Using r2SCAN in the unnamed code, I look for the share of Be replaced by Mg at which Be5CdTe6 (P31m) reaches a volume per atom of 32.0 Å³, within 0.5 Å³. Runs are available at 0, 20, 60, 80 and 100 % and at no other settings.

Starting at 100 %, I get 34.0 Å³.

My first run used the setting at one end of the range, and its result came out too high. That leaves only settings on one side, so I ran 80 % next, which gives 31.9 Å³.

This meets the target within the tolerance, which ends the search after two runs.